Which of the crystals that contain iron has the wanted volume per atom?

Which of 10 crystals that contain iron has a volume per atom of 13.37 Å³, within 0.30 Å³? The volume per atom is calculated with PBEsol in VASP, one candidate at a time. The following table gives the mean atomic mass, which is known in advance for all candidates:

| candidate | structure | mean atomic mass (u) |
|---|---|---|
| ZnFeCo4O8 | R3m | 34.6 |
| Fe3CoNiPt3 | P2/m | 108.8 |
| Fe2NiPt | R3m | 91.4 |
| AlFe2Sn | Heusler | 64.3 |
| MnFePt6 | P4/mmm | 160.2 |
| Fe3Mo | Cu3Au type | 65.9 |
| FeCoSb2O6 | R3 | 45.4 |
| Sc2TaNbFe2Ru2 | Pma2 | 84.7 |
| Hf6FeTeS | P-6 | 142.9 |
| CsFe2As2 | I4/mmm | 78.9 |

Earlier results for crystals that contain iron show that those with a higher mean atomic mass mostly have a larger volume per atom, and this guides the choice. First, Fe2NiPt is calculated, giving 12.36 Å³. With the value below the target, Fe3CoNiPt3 is chosen for its higher mean atomic mass of 108.8 u. It yields 12.71 Å³. Next, a linear estimate from the last two results gives a mean atomic mass of about 141.6 u, so Hf6FeTeS (142.9 u) is calculated. It gives 18.44 Å³. After three runs, the search stops without a match. The results so far and the rule behind the search say that the wanted crystal should have a mean atomic mass between 108.8 u and 142.9 u. None of the untried candidates falls in that range. The closest result was that of Fe3CoNiPt3, with 12.71 Å³.